### Setting the biaxial strain in the (001) plane to match a wanted mean nearest-neighbour distance for TiVO4 (Pmc2_1)

The question here is at which biaxial strain in the (001) plane the mean nearest-neighbour distance of TiVO4 (Pmc2_1) reaches 1.829 Å, within 0.001 Å. We answer it with PBE calculations in SIESTA 5.4.2. The set of settings that can be run is fixed to -1, 0, +1 and +2 %.

To begin, we calculate at 0 %. The result is 1.822 Å. The current result is too low. It is known that stretching a crystal usually moves its atoms apart, so the search continues with +2 %. This gives 1.842 Å.

Going by a straight line through the two latest results, the target should be at roughly +0.7 %. So we take +1 %, the nearest available, and obtain 1.829 Å. The result falls within the tolerance, which completes the search.

The runs described above are collected below in the order they were made.

\begin{tabular}{lr}
\hline
strain (\%) & mean nearest-neighbour distance (Å) \\
\hline
0 & 1.822 \\
2 & 1.842 \\
1 & 1.829 \\
\hline
\end{tabular}